The question was at which biaxial strain in its plane the film height of In2SeS (single layer) reached 5.206 Å, within 0.007 Å. It was answered with SevenNet-0 calculations in SevenNet. Runs were available for -2, -1, 0, +1 and +2 %, and only for these.

At 0 %, the starting point, the result was 5.277 Å. The first value exceeded the target, and a second run at -1 % was needed to find the direction. It gave 5.312 Å. Taking a straight line through the previous two runs, the target lay at about +2.0 %. +2 % was the nearest setting available and gave 5.209 Å. Since this met the target within the tolerance, the search was complete after three runs.

All runs are collected in the table below, in the sequence in which they were performed.

```
strain (%)  height (Å)
0                5.277
-1               5.312
2                5.209
```